We want to find, among 9 crystals of 5 elements, one whose band gap is 1.24 eV to within 0.20 eV. Each candidate is calculated in turn with PBEsol in Quantum ESPRESSO.

Below we list the mean atomic mass of all candidates, which is already known.

```json
[
  {"candidate": "LiNbAlSbO6", "structure": "Pm", "mean atomic mass (u)": 34.5},
  {"candidate": "AlGa2InAs2P2", "structure": "Pm", "mean atomic mass (u)": 61.6},
  {"candidate": "Sc4Zn4Cd2PdPt", "structure": "Cm", "mean atomic mass (u)": 80.6},
  {"candidate": "KCaCO3F", "structure": "P-6m2", "mean atomic mass (u)": 22.6},
  {"candidate": "NbInSiGeO8", "structure": "I-4m2", "mean atomic mass (u)": 36.4},
  {"candidate": "HfCdCuSnO6", "structure": "R3", "mean atomic mass (u)": 56.9},
  {"candidate": "Ti2NbVCr2N6", "structure": "P3m1", "mean atomic mass (u)": 35.6},
  {"candidate": "GaInH6N2F6", "structure": "Cm", "mean atomic mass (u)": 20.8},
  {"candidate": "NbVGa2Pb4O12", "structure": "I4/mmm", "mean atomic mass (u)": 65.2}
]
```

For crystals of 5 elements, a higher mean atomic mass mostly goes with a smaller band gap, as earlier results show. We use this to choose among the candidates.

For KCaCO3F, the first candidate, the result is 4.43 eV. Since the result is too high, we move to HfCdCuSnO6, whose mean atomic mass of 56.9 u is higher. Its result is 0.00 eV. That falls short, so a crystal with a lower mean atomic mass is next. For NbInSiGeO8, with a mean atomic mass of 36.4 u, we find 2.92 eV. A search of this kind can end without a result, and this one did. The rule that steered the search, together with the values already obtained, places the wanted mean atomic mass between 36.4 u and 56.9 u. None of the remaining candidates lies in that interval, and the closest result, 0.00 eV, belonged to HfCdCuSnO6.